I searched 11 crystals that contain molybdenum for a formation energy of -0.244 eV/atom within 0.030 eV/atom. The formation energy of each candidate was computed individually with PBE+D3(BJ) in GPAW 26.7.0. For each candidate, the volume per atom was already available from earlier calculations. These values are as follows.

| candidate | structure | volume per atom (Å³) |
|---|---|---|
| WMo3Se2S6 | Pmm2 | 17.92 |
| W2Mo2Te7S | Pm | 23.57 |
| Mo2TeSe3 | P-3m1 | 20.68 |
| MoSnSe4 | P2_1/m | 22.50 |
| MoAsBr | R3m | 19.75 |
| MoTeSe | P6_3mc | 21.68 |
| ZrMo2O8 | P-3m1 | 16.05 |
| W3MoSe5S3 | P3m1 | 18.86 |
| Mo2TeSeS2 | P3m1 | 19.34 |
| VMoS4 | P-3m1 | 16.90 |
| Mo4Te2Se5S | Pm | 20.36 |

Among crystals that contain molybdenum, a larger volume per atom has mostly gone with a higher formation energy in earlier results. This guided the choice of candidates. A first calculation for Mo2TeSe3 gave -0.565 eV/atom. The value was too low. MoTeSe has a larger volume per atom (21.68 Å³) and gave -0.466 eV/atom. This is too low, so I turned to a crystal with a larger volume per atom: MoSnSe4, whose volume per atom is 22.50 Å³. It gave -0.355 eV/atom. From the last two results, a linear estimate pointed to a volume per atom of about 23.32 Å³. Among the remaining candidates, W2Mo2Te7S was closest, with 23.57 Å³, and its result was -0.260 eV/atom. That places the crystal within the tolerance, and the search among the candidates ended there.